For LiCl (rock salt), we search for the pressure that gives a minimum direct gap of 7.095 eV within 0.020 eV. The runs use PBEsol in VASP. Calculations are available only at 0, 2.5, 5 and 7.5 GPa.

A first run at 2.5 GPa yields 6.763 eV. This is too low. One run does not show which way to go. A second run at 5 GPa gives 7.033 eV. This moves toward the target but falls short. At 7.5 GPa, further on, the result is 7.088 eV. The result lies within the tolerance. The search ends after three runs.